Which biaxial strain in the (010) plane gives Mg3Al2N4 (C2/c) a maximum zone-centre phonon frequency without LO shift of 802.3 cm⁻¹, within 1.0 cm⁻¹? We address this with PBEsol calculations in VASP. Calculations are available only at -2.25, -1.5, -0.75 and 0 %.

We start at 0 %. This gives 782.8 cm⁻¹.

At the edge of the available range, the first setting gives a value below the target. The search is thus restricted to one side. Setting −0.75 % is tried next and yields 792.5 cm⁻¹.

We draw a straight line through the last two results. It reaches the target at about −1.51 %. At −1.5 %, the nearest option, we obtain 802.0 cm⁻¹.

This is within the tolerance, so no further run is needed.